## Finding the pressure that gives BAs (zinc blende) a chosen maximum zone-centre phonon frequency without LO shift

Here the task is to find the pressure that brings the maximum zone-centre phonon frequency without LO shift of BAs (zinc blende) to 708.04 cm⁻¹, with a tolerance of 3.00 cm⁻¹. The runs are done with PBEsol in Quantum ESPRESSO 7.5. For this question I work with the settings 0, 3, 6 and 12 GPa only, because those are the ones at which a run can be done.

My first calculation is at 0 GPa. It gives 692.60 cm⁻¹. My first run used a setting at one end of the range, and the value came out too low. That leaves settings on one side only, so I try 6 GPa next, which gives 720.68 cm⁻¹. Drawing a straight line through the last two results, I expect the target near 3.3 GPa. I take the closest available setting, 3 GPa, and get 707.05 cm⁻¹. That meets the target 708.04 cm⁻¹ within the tolerance, and I stop.